Here the task is to find, among 12 crystals that contain sodium, a crystal whose effective electron mass is 0.273 mₑ, with a tolerance of 0.010 mₑ. Each candidate is calculated separately with PBE, running GPAW 26.7.0. For the structures I relied on a prior relaxation with PBEsol, a separate method from the one behind these numbers. From earlier calculations I already know the band gap of each candidate:

| candidate | band gap (eV) |
|---|---|
| NaS (P6_3/mmc) | 1.299 |
| NaAgCl2 (P4/mmm) | 1.310 |
| CsNaPb2Cl6 (P4/mmm) | 1.929 |
| NaLi3H8N4 (C2) | 2.740 |
| CsNaPb2I6 (P4/mmm) | 1.234 |
| NaLaTi2O6 (P4/mmm) | 2.030 |
| NaLiCdSiO4 (Pmm2) | 0.333 |
| Cs2NaInCl6 (Fm-3m) | 3.200 |
| NaBiTe2 (R3m) | 0.894 |
| K3NaS2O8 (P-3m1) | 5.647 |
| Na2NbSbO6 (R-3) | 2.716 |
| CsNaPb2Br6 (P4/mmm) | 1.517 |

I rely on a pattern seen earlier for crystals that contain sodium: those with a larger band gap mostly show a larger effective electron mass. For NaBiTe2, the first candidate, I find 0.374 mₑ. Too high, then. I move to NaLiCdSiO4, whose band gap is smaller at 0.333 eV, and get 0.272 mₑ. That meets the target 0.273 mₑ within the tolerance, so the search ends with this crystal.